Which biaxial strain in the (110) plane gives LaCo2P2 (I4/mmm) a density of 6.64 g/cm³? We accept any result within 0.01 g/cm³. To find out, we run PBEsol calculations in VASP. Keep in mind that only a few settings are available. They are 0, +1, +2 and +3 %.

We begin at 0 %. The first run gives 6.89 g/cm³. The current value is too high. Here the physics helps, since stretching a crystal usually lowers its density. The next setting is therefore +2 %. It gives 6.72 g/cm³. From the last two runs, a linear estimate gives about +2.9 %. The nearest available setting is +3 %. It yields 6.64 g/cm³. This result is within the tolerance. No more runs are needed.